Matching a wanted electron affinity across films with (110) faces that contain sulfur

Using GPAW with LDA, the workflow calculates the electron affinity of 14 films with (110) faces that contain sulfur one by one until it finds a value of 5.287 eV, within 0.050 eV. A prior relaxation with PBEsol provided the crystal structures on which these calculations are based.

As a starting point, the workflow draws on earlier calculations of the band gap, listed here for every candidate.

| candidate | crystal structure | film | band gap (eV) |
|---|---|---|---|
| HgS(110) | – | 10 Å, S at the surface | 0.463 |
| AgGaS2(110) | I-42d | 12.0 Å | 1.523 |
| Zn2SeS(110) | – | 8 Å, S at the surface | 1.860 |
| Hg3SeS2(110) | – | 12 Å, Se at the surface | 0.282 |
| SnS(110) | Pnma | 7.5 Å | 0.992 |
| Hg2SeS(110) | Pmc2_1 | 7.4 Å | 0.582 |
| HfSnS4(110) | – | 8 Å, S at the surface | 0.819 |
| Hf3Sn3S10O2(110) | – | 8 Å, O at the surface | 0.694 |
| Cd2SeS(110) | P4/mmm | 5.5 Å | 0.505 |
| CuInS2(110) | I-42d | 5.8 Å | 0.894 |
| Hf3Sn3Te2S10(110) | – | 8 Å, Te at the surface | 0.258 |
| CdS(110) | zinc blende | 10.3 Å | 1.409 |
| Hf3Sn3Se2S10(110) | – | 8 Å, Se at the surface | 0.663 |
| TiSnS4(110) | Imma | 7.5 Å | 0.534 |

In earlier results for films with (110) faces that contain sulfur, crystals whose band gap is larger mostly have an electron affinity that is smaller, which serves as a guide for the selection.

1. For CuInS2(110), the first crystal calculated, the electron affinity is 4.395 eV.
2. Since the result lies below the target, a crystal with a smaller band gap is taken next: Hf3Sn3Te2S10(110), at 0.258 eV, which gives 5.546 eV.
3. A straight line through the last two results puts the target at a band gap of about 0.401 eV. Of the remaining candidates, HgS(110) comes closest with 0.463 eV, and it gives 5.259 eV.

With this value the crystal meets the requirement, and no further candidates need to be calculated.